We want to find the shear strain between [110] and [001] at which CuPt3 (Cu3Au type) has a mean nearest-neighbour distance of 2.747 Å, give or take 0.002 Å. To do so, we run calculations with SevenNet-l3i5 in SevenNet 0.13.0. It helps to keep in mind that the calculations cover just 0, +1.2, +2.4 and +3.6 %, and nothing beyond these settings.

The first run, at 0 %, gives 2.759 Å. The first run already used a setting at one end of the available range, and its result came out too high. That leaves only settings on one side to try, so the next run uses +2.4 %. It gives 2.736 Å. A straight line through the last two runs reaches the target at about +1.3 %. The nearest available setting is +1.2 %, which gives 2.748 Å. The search ends at +1.2 %, where the result of 2.748 Å meets the target, after three runs.

For reference, all the runs mentioned so far are collected here in the order they were made.

```
strain (%),mean nearest-neighbour distance (Å)
0,2.759
2.4,2.736
1.2,2.748
```